Calculations with r2SCAN in GPAW are used to identify, among 11 crystals that contain tantalum, a crystal with a density of states near the Fermi level of 0.60 states/eV per atom, within 0.02 states/eV per atom. Candidates are taken one at a time. Structural relaxation preceded these calculations and was performed with rev-vdW-DF2.

Known values of the mean atomic mass for all candidates are given in the table.

| candidate | structure | mean atomic mass (u) |
|---|---|---|
| TaCrTe4 | P-6m2 | 123.89 |
| TaNbTe2Se2 | P-6m2 | 114.50 |
| TaWSe4 | P-6m2 | 113.45 |
| TaWTe2Se2 | P-6m2 | 129.66 |
| Ta2Te | P4/nmm | 163.17 |
| TaC | R3m | 96.48 |
| TaMoSnSe6 | P3m1 | 96.60 |
| TaMoTe4 | Pm | 131.22 |
| TaMoSe2S2 | P-6m2 | 83.16 |
| LiTaAuCl6 | R3 | 66.40 |
| TaSn2S6 | P-3m1 | 67.86 |

Earlier results for crystals that contain tantalum show that a higher mean atomic mass mostly goes with a higher density of states near the Fermi level. This tendency guided the choice of candidates.

1. The search begins with TaNbTe2Se2, which gives 0.98 states/eV per atom.
2. This result is too high, so a crystal with a lower mean atomic mass is taken next: LiTaAuCl6, with 66.40 u. It gives 0.59 states/eV per atom.

As the result lies within the tolerance, the search ended with this crystal.